This section determines the biaxial strain in the (0001) plane that gives AlCuTe2 (P3m1) an in-plane stress of 0.99 GPa, within 0.10 GPa, from PBEsol calculations in GPAW 26.7.0. The available settings are limited to -1, -0.5, +0.5 and +1 %.

We start at +0.5 % and obtain 0.53 GPa.

The current value is too low. Since more stretching needs more tensile stress, the next run uses +1 % and gives 1.05 GPa.

The result meets the target of 0.99 GPa within the tolerance, so the search stops after two runs.

An interpolation between the runs places exactly 0.99 GPa at about +0.942 %.